Among 10 crystals with the cubic perovskite structure, we looked for a crystal whose maximum zone-centre phonon frequency without LO shift came to 601 cm⁻¹, to within 20 cm⁻¹, running CHGNet 0.3.0 in the chgnet package for one candidate at a time. The table below gave the bulk modulus for every candidate, taken from earlier calculations.

| candidate | bulk modulus (GPa) |
|---|---|
| MgVO3 | 183 |
| MgTaO3 | 184 |
| CsGeBr3 | 21 |
| MgSnO3 | 198 |
| BaSnO3 | 119 |
| BaZrO3 | 149 |
| CsGeCl3 | 31 |
| CsGeI3 | 20 |
| HfPbO3 | 170 |
| CaSnO3 | 185 |

The choice was guided by earlier results for crystals with the cubic perovskite structure, where those with a higher bulk modulus mostly also had a higher maximum zone-centre phonon frequency without LO shift. The first candidate was MgSnO3, and its maximum zone-centre phonon frequency without LO shift came out as 722 cm⁻¹. To bring the value down, the next pick had a lower bulk modulus. It was HfPbO3, whose bulk modulus was 170 GPa, and the result was 529 cm⁻¹. From the last two results, a straight line gave about 180 GPa as the bulk modulus to aim for. Among the remaining crystals MgVO3 was closest, at 183 GPa, and it gave 600 cm⁻¹. That matched the target of 601 cm⁻¹, and the search ended after three runs.